Target ionisation energy within a group of films with (11-20) faces that contain oxygen

Target: an ionisation energy of 5.86 eV, within 0.08 eV. Candidates: 8 films with (11-20) faces that contain oxygen. Each is calculated in turn with PBEsol in VASP 6.6.1. From earlier calculations, the candidates have the following values of mean nearest-neighbour distance.

\begin{tabular}{lrrr}
\hline
candidate & crystal structure & film & mean nearest-neighbour distance (Å) \\
\hline
AlInO3(11-20) & R3c & 10.3 Å & 1.91 \\
InGaZnO4(11-20) & R3m & 5.0 Å & 1.94 \\
La2LuYO6(11-20) & P3m1 & 3.8 Å & 2.15 \\
LiInO2(11-20) & R-3m & 4.8 Å & 2.01 \\
LaLuCO(11-20) & R3m & 7.1 Å & 2.23 \\
MgHgO2(11-20) & P3m1 & 8.4 Å & 1.99 \\
Ga2InCuO4(11-20) & P-6m2 & 4.5 Å & 1.89 \\
CsClO3(11-20) & R3m & 6.3 Å & 1.81 \\
\hline
\end{tabular}

For films with (11-20) faces that contain oxygen, earlier results indicate that the ionisation energy is mostly lower where the mean nearest-neighbour distance is larger. The search uses this to decide which candidate to try.

First candidate: LiInO2(11-20), with 5.11 eV. This is too low. The next candidate is InGaZnO4(11-20), whose mean nearest-neighbour distance is smaller, at 1.94 Å. It gives 5.85 eV. This crystal meets the target. Done.